We determine the pressure at which the mean nearest-neighbour distance of Li2TaNbO6 (P4/m) reaches 2.073 Å, within 0.002 Å, using MACE-MPA-0 calculations in MACE 0.3.16. Calculations are available only at 0, 2, 4, 6 and 8 GPa.

The calculation at 6 GPa, the starting point, gives 2.048 Å. It is known that pressure usually brings the atoms closer together. As the result was too low, the search moved to 4 GPa and obtained 2.056 Å. Drawing a straight line through the last two results gives about -0.2 GPa for the target. At 0 GPa, the nearest setting available, the result is 2.072 Å. This value falls within the tolerance, and no further runs are needed.